## Selecting from crystals that contain tin by formation energy

Among 15 crystals that contain tin, we look for one with a formation energy of -1.76 eV/atom within 0.10 eV/atom. LAK calculations in VASP handle one candidate after the other. The table below shows the volume per atom of each candidate, as found in earlier calculations.

| candidate | volume per atom (Å³) |
|---|---|
| SiGeSn2 (R3m) | 29.74 |
| Ti4AlSnC2 (P-6m2) | 14.74 |
| BaTiSnPbO6 (Pm) | 13.75 |
| TiSnPb2O6 (P4/mmm) | 13.16 |
| GeSn (zinc blende) | 30.60 |
| Si3Ge5SnPb (Cm) | 25.66 |
| CsSnP (P6_3mc) | 35.46 |
| K2GeSnO4 (C2) | 17.36 |
| CoSn (P6/mmm) | 17.36 |
| SiGeSn2O8 (C2/m) | 10.41 |
| HfSnO4 (I4_1/amd) | 13.09 |
| Nb6AlSn (Pm-3) | 18.79 |
| SiSn3C4 (P-43m) | 14.80 |
| TiSn (NiAs type) | 23.23 |
| KSnP (P6_3mc) | 30.47 |

In earlier results, crystals that contain tin whose volume per atom is larger mostly show a formation energy that is higher. The choice of candidates relies on this.

The search begins with GeSn, which gives 0.03 eV/atom. The result exceeds the target. We pick Nb6AlSn, with a smaller volume per atom of 18.79 Å³, and obtain -0.22 eV/atom. To bring the value down, the next candidate is SiGeSn2O8, with a smaller volume per atom of 10.41 Å³. It gives -2.11 eV/atom. A linear estimate from the last two results places the target near a volume per atom of 11.96 Å³. The closest remaining candidate is HfSnO4, at 13.09 Å³, which yields -2.72 eV/atom. The rule of thumb fails for HfSnO4, whose result moves away from the target. Other factors besides the volume per atom matter. To raise the value, the next candidate is K2GeSnO4, with a larger volume per atom of 17.36 Å³. It gives -1.78 eV/atom. This crystal meets the target, and the search ends.